This record follows a search for the thickness of a film with (11-20) faces that brings the mean nearest-neighbour distance of GaInN2 (R3m) to 1.957 Å, within 0.001 Å. All runs used PBEsol in Quantum ESPRESSO. Calculations are available only at the following settings: 5, 6.7, 8.4 and 10.1 Å.

A first calculation at 10.1 Å yields 1.960 Å. The first run was made at an extreme setting, and the result was above the target. Only one side of the range is left to try. With 8.4 Å the value is 1.957 Å. This meets the target within the tolerance. In total the search took two runs.